Target: an elastic constant C44 of 20.43 GPa, within 5.00 GPa, among 10 crystals of three elements. Calculations run one candidate at a time, with PET-OMat-S+D3(BJ) in UPET. Each candidate and its volume per atom, computed earlier:

```json
[
  {"candidate": "Hg2SeS", "structure": "P-4m2", "volume per atom (Å³)": 27.69},
  {"candidate": "V2Cd2O7", "structure": "Fd-3m", "volume per atom (Å³)": 11.46},
  {"candidate": "Zn3CdO4", "structure": "P-4m2", "volume per atom (Å³)": 13.13},
  {"candidate": "NbRuAs", "structure": "half-Heusler", "volume per atom (Å³)": 17.27},
  {"candidate": "Si7SnC8", "structure": "P3m1", "volume per atom (Å³)": 10.93},
  {"candidate": "CsZnAs", "structure": "P-6m2", "volume per atom (Å³)": 30.46},
  {"candidate": "LuNiBi", "structure": "half-Heusler", "volume per atom (Å³)": 20.98},
  {"candidate": "Li2TiF6", "structure": "P4_2/mnm", "volume per atom (Å³)": 10.71},
  {"candidate": "Si3GeC4", "structure": "P3m1", "volume per atom (Å³)": 10.67},
  {"candidate": "Hf2Se3S", "structure": "P3m1", "volume per atom (Å³)": 23.60}
]
```

Among crystals of three elements, a larger volume per atom has mostly gone with a lower elastic constant C44 in earlier results, so that guides which candidate to try.

The search begins with CsZnAs, whose elastic constant C44 is 11.99 GPa.

That is below the target, so the next candidate should have a smaller volume per atom: Hg2SeS, whose volume per atom is 27.69 Å³. It gives 22.94 GPa.

The search ends here, with this crystal as the answer.